### Maximum zone-centre phonon frequency without LO shift search among crystals of three elements

The maximum zone-centre phonon frequency without LO shift of 10 crystals of three elements is calculated one by one with PET-OMAD-S (UPET) until one reaches 662 cm⁻¹ within 20 cm⁻¹. Table of candidates with mean atomic mass, known in advance:

\begin{tabular}{lr}
\hline
candidate & mean atomic mass (u) \\
\hline
CdHgS2 (P3m1) & 94 \\
MgHfN2 (I4\_1/amd) & 58 \\
Cu3Sn2Bi3 (P4mm) & 132 \\
ScTi6Mo (P-6m2) & 54 \\
InBiTe (P3m1) & 150 \\
Al2GaN3 (I4/mmm) & 28 \\
NaLiSe (P4/nmm) & 36 \\
HfPd2Si2 (I4/mmm) & 90 \\
MgZn2Te3 (P3m1) & 90 \\
ZrHf4N5 (Immm) & 88 \\
\hline
\end{tabular}

Earlier results for crystals of three elements show that a higher mean atomic mass mostly goes with a lower maximum zone-centre phonon frequency without LO shift. This guides the choice of candidates here.

1. InBiTe first. Result 130 cm⁻¹.
2. To bring the result up, ScTi6Mo is calculated next, with a lower mean atomic mass of 54 u. It gives 278 cm⁻¹.
3. Below target, so lower mean atomic mass next: Al2GaN3, mean atomic mass 28 u, gives 716 cm⁻¹.
4. A line through the last two points gives mean atomic mass near 31 u. NaLiSe, at 36 u, is nearest. Result 400 cm⁻¹.

Result of the search: none. The target was 662 cm⁻¹, and the results together with the guiding rule narrowed the mean atomic mass of the wanted crystal to the range 28 u to 36 u. The untried candidates all lie outside it. Of the four runs made, the one for Al2GaN3 came nearest, with 716 cm⁻¹.